The task is to pick, from 13 crystals that contain niobium, the one whose Young's modulus is 436.4 GPa within 8.0 GPa. We work through the candidates one by one, using PET-OMat-S in UPET. Before we start, it helps to look at the volume per atom of each candidate, which is known from earlier calculations.

| candidate | volume per atom (Å³) |
|---|---|
| HfNb2CN2 (Immm) | 11.5 |
| YNbPd (I4mm) | 20.9 |
| Ta3NbC4 (Pmm2) | 11.6 |
| NbAl2Ru (I-4m2) | 15.4 |
| Ta2NbCo8Mo (P3m1) | 12.5 |
| BaNbO3 (cubic perovskite) | 14.3 |
| Zr2NbMo3N6 (P3m1) | 11.0 |
| NbGaPt (half-Heusler) | 18.7 |
| Ta2NbAl9 (C2/m) | 16.0 |
| ScNbSn4 (I422) | 24.0 |
| Nb2FeCoS2 (Pm) | 15.1 |
| TiNbAlMo (F-43m) | 16.5 |
| NbVC2 (Imma) | 10.3 |

For crystals that contain niobium, earlier results suggest that a larger volume per atom usually goes with a lower Young's modulus. This helps us decide which candidate to try. First up is NbGaPt, for which we obtain 154.0 GPa. To bring the value up toward the target, we try NbVC2, with a smaller volume per atom of 10.3 Å³. The result is 435.2 GPa. This lies within the tolerance, so the search ends with this crystal.